Finding the isotropic strain that gives Mg2Ge (antifluorite) the wanted volume per atom

The target is a volume per atom of 22.18 Å³ for Mg2Ge (antifluorite), within 0.06 Å³. I varied the isotropic strain and calculated each setting with PBE in the unnamed code. At the moment the only settings I can compute are -2.96, 0, +0.44, +1.44, +2.1 and +2.69 %.

The first run, at 0 %, gives 22.06 Å³. Right now the value is too low. Since a stretched lattice has more volume per atom, I moved to +2.1 %. The value there is 23.48 Å³. The target is bracketed by 0 % and +2.1 %. A run at +1.44 %, between the two, gives 23.03 Å³. Since the target falls between 0 % and +1.44 %, I tried +0.44 %. That gives 22.36 Å³. The target of 22.18 Å³ lies between the results for 0 % and +0.44 %. These two are neighbouring settings. Neither result is within the tolerance. The closer one is 0 %, with 22.06 Å³. A straight line between the two results would reach the target at about +0.18 %.